We searched 10 crystals that contain aluminium for one with an effective hole mass of 1.38 mₑ, within 0.06 mₑ, calculating the effective hole mass of each candidate in turn with PBEsol in SIESTA 5.4.2. Before these calculations, the structures were relaxed with LDA.

Before the search began, we collected the minimum direct gap of each candidate from earlier calculations, as shown in the table.

| candidate | minimum direct gap (eV) |
|---|---|
| Al2GaInO6 (P-3m1) | 2.947 |
| AlGa4InN6 (Cm) | 1.766 |
| LaYAl2O6 (P-3m1) | 3.795 |
| Al5BPN5 (P3m1) | 1.650 |
| Al3BP4 (R3m) | 1.218 |
| Sc3AlInN5 (R3m) | 1.574 |
| AlGa4As5 (Cm) | 0.983 |
| Al3BAs4 (R3m) | 0.565 |
| Ga3AlN4 (P3m1) | 2.572 |
| TaAlSi2O8 (I-4m2) | 4.329 |

The choice of the next candidate followed earlier results for crystals that contain aluminium, in which a larger minimum direct gap was mostly accompanied by a larger effective hole mass. We started with AlGa4InN6, which gave 0.48 mₑ. The result was below the target, and we moved to a larger minimum direct gap with Al2GaInO6 (2.947 eV), which gave 1.37 mₑ. This crystal met the requirement, and no further candidates were checked.